This brief looks among 13 crystals of two elements for one with a minimum direct gap of 6.99 eV, with a tolerance of 0.10 eV. Runs use SOGGA in VASP, one candidate at a time. I start from the mean nearest-neighbour distances of the candidates, which earlier calculations provide:

| candidate | structure | mean nearest-neighbour distance (Å) |
|---|---|---|
| Al4C3 | R-3m | 1.964 |
| ZnTe | wurtzite | 2.616 |
| SnO2 | rutile | 2.063 |
| ZnTe | P6_422 | 2.649 |
| GeO2 | rutile | 1.882 |
| BeO | P4_2/mnm | 1.617 |
| PtS | P4_2/mmc | 2.298 |
| Cu2O | Pn-3m | 1.827 |
| BP | zinc blende | 1.953 |
| WO3 | P6/mmm | 1.903 |
| ZnTe | zinc blende | 2.617 |
| SiC | R3m | 1.883 |
| TiO2 | I4_1/amd | 1.928 |

For crystals of two elements, earlier results show mean nearest-neighbour distance and minimum direct gap mostly moving in opposite directions: a larger mean nearest-neighbour distance usually means a smaller minimum direct gap. I pick candidates accordingly. Starting with TiO2, I obtain 2.42 eV. The result is below the target. Next is Cu2O, whose mean nearest-neighbour distance is smaller at 1.827 Å. It gives 0.54 eV. Against the rule of thumb, Cu2O moved the value away from the target. The mean nearest-neighbour distance does not decide everything. Since the value falls short, I move to a smaller mean nearest-neighbour distance and choose BeO (1.617 Å). The result is 7.00 eV. This crystal fits the requirement. Search complete.